For AlCuSeS (P-4), the share of Se replaced by Te is changed until the longitudinal speed of sound comes to 4.738 km/s, within 0.020 km/s. Method: PET-MAD-S 1.6+D3(BJ). Program: UPET. Runs are available only at 25, 50, 75 and 100 %.

First run: 25 %, giving 5.130 km/s. Since the first value was too high and came from an end setting, the search can only move one way. It moves to 75 %, which gives 4.880 km/s. Right direction, but not far enough. So the next run is at 100 %. Result: 4.748 km/s. This is within the tolerance. The search ends.